The goal is a substitution energy of 0.7 eV, within 0.1 eV. There are 11 mercury-doped crystals to choose from, and each is calculated with HSE06 in the unnamed code only when needed.

Earlier calculations give the change in volume per atom of each candidate, listed in the table below.

```json
[
  {"candidate": "TaAl3", "crystal structure": "I4/mmm", "defect": "Hg-doped, cell of 36 atoms", "change in volume (%)": 1.3},
  {"candidate": "CdTe", "crystal structure": "wurtzite", "defect": "Hg-doped, cell of 36 atoms", "change in volume (%)": 0.0},
  {"candidate": "TiZnO3", "crystal structure": "R-3", "defect": "Hg-doped, cell of 40 atoms", "change in volume (%)": 2.3},
  {"candidate": "BeCdGe2P4", "crystal structure": "I-4", "defect": "Hg-doped, cell of 40 atoms", "change in volume (%)": -0.1},
  {"candidate": "In2Au", "crystal structure": "antifluorite", "defect": "Hg-doped, cell of 24 atoms", "change in volume (%)": 0.3},
  {"candidate": "ZnCN2", "crystal structure": "I-42d", "defect": "Hg-doped, cell of 48 atoms", "change in volume (%)": 2.3},
  {"candidate": "Mg2InPN4", "crystal structure": "Pmn2_1", "defect": "Hg-doped, cell of 64 atoms", "change in volume (%)": 0.6},
  {"candidate": "In2Si2O7", "crystal structure": "C2/m", "defect": "Hg-doped, cell of 33 atoms", "change in volume (%)": 1.1},
  {"candidate": "GaAgTe2", "crystal structure": "I-42d", "defect": "Hg-doped, cell of 32 atoms", "change in volume (%)": 0.9},
  {"candidate": "CdSe", "crystal structure": "rock salt", "defect": "Hg-doped, cell of 32 atoms", "change in volume (%)": 1.4},
  {"candidate": "Al5Mo", "crystal structure": "R-3c", "defect": "Hg-doped, cell of 48 atoms", "change in volume (%)": 1.0}
]
```

For mercury-doped crystals, the change in volume per atom and the substitution energy mostly rise together in earlier results, with a larger change in volume per atom going with a higher substitution energy. The choice below follows this.

1. Starting with Hg-doped Mg2InPN4, the result is 3.5 eV.
2. That is too high, so the next candidate should have a smaller change in volume per atom: Hg-doped CdTe, with 0.0 %. It gives 0.7 eV.

That is within the tolerance, so this crystal is the answer, found after two runs.